Matching a wanted surface energy across films that contain aluminium

This workflow searches 15 films that contain aluminium for one whose surface energy equals 0.478 J/m² to within 0.030 J/m², calculating candidates one after another with EAM in LAMMPS. For each candidate, the mean nearest-neighbour distance is known from previous calculations. The values are as follows.

```
candidate         crystal structure    film  mean nearest-neighbour distance (Å)
AlPt(110)                    P4/mmm   9.1 Å                                 2.71
TiAlCu(11-20)                  P3m1   4.2 Å                                 2.65
AlAg(11-20)                    R-3m   5.9 Å                                 2.76
Al3Ag(010)                     R-3m   5.8 Å                                 2.77
AlCoCu(11-20)                  P3m1   4.0 Å                                 2.51
Al2Cu2Pt(001)                  C2/m   4.5 Å                                 2.58
Al4Ag(100)                     C2/m   4.1 Å                                 2.78
Al2NiCuPt(11-20)               P3m1   4.1 Å                                 2.54
TiAl2CoPt2(010)                Amm2   7.8 Å                                 2.65
TiAl(110)                    P4/mmm  14.0 Å                                 2.81
Al7Cu(110)                     Pmmm   9.1 Å                                 2.76
AlCo(110)                 CsCl type   8.0 Å                                 2.40
Al4Cu(001)                     Immm  14.0 Å                                 2.65
ZrAl3(100)                   I4/mmm   7.9 Å                                 2.88
AlPb(100)                      C2/m  21.1 Å                                 2.98
```

The choice is guided by earlier results for films that contain aluminium, where the surface energy is mostly lower when the mean nearest-neighbour distance is larger. Starting the search, TiAlCu(11-20) is calculated first and gives 1.472 J/m². Since the result lies above the target, a crystal with a larger mean nearest-neighbour distance is taken next: ZrAl3(100), at 2.88 Å, which gives 1.028 J/m². This is too high, so the next candidate should have a larger mean nearest-neighbour distance. The choice is AlPb(100), whose mean nearest-neighbour distance is 2.98 Å, and it gives 0.497 J/m². This crystal satisfies the target within the tolerance, which ends the search after three runs.